This search goes through 9 films that contain magnesium one at a time, calculating the ionisation energy with TASK in VASP, until one reaches 5.651 eV within 0.080 eV. The geometries used here come from an earlier relaxation with HSE06.

Previous calculations provide the band gap for every candidate, listed below.

| candidate | crystal structure | film | band gap (eV) |
|---|---|---|---|
| MgSiO3(110) | Cmcm | 10.3 Å | 5.6 |
| MgNiO3(0001) | R-3 | 4.5 Å | 1.8 |
| MgSn2Pb2Se5(010) | Imm2 | 12.0 Å | 1.6 |
| MgTe(11-20) | NiAs type | 10.5 Å | 2.9 |
| MgGeO3(10-11) | R-3 | 8.2 Å | 4.4 |
| MgSnPbSe3(11-20) | P3m1 | 8.3 Å | 2.5 |
| Sr2MgSb2(010) | Cmc2_1 | 8.8 Å | 1.9 |
| Mg2CdSe3(010) | Cc | 19.0 Å | 3.7 |
| SrMg2As2(11-20) | P-3m1 | 17.6 Å | 2.6 |

Among earlier results for films that contain magnesium, those with a larger band gap mostly have a higher ionisation energy, which guides the choice here.

For Mg2CdSe3(010), the first candidate, the ionisation energy is 6.522 eV. The result is above the target, so we moved to SrMg2As2(11-20), whose band gap is smaller at 2.6 eV. It gives 4.316 eV. A linear estimate from the last two points suggests a band gap near 3.3 eV. The closest remaining candidate is MgTe(11-20), at 2.9 eV, giving 5.645 eV. This meets the target of 5.651 eV, so it is the crystal in question.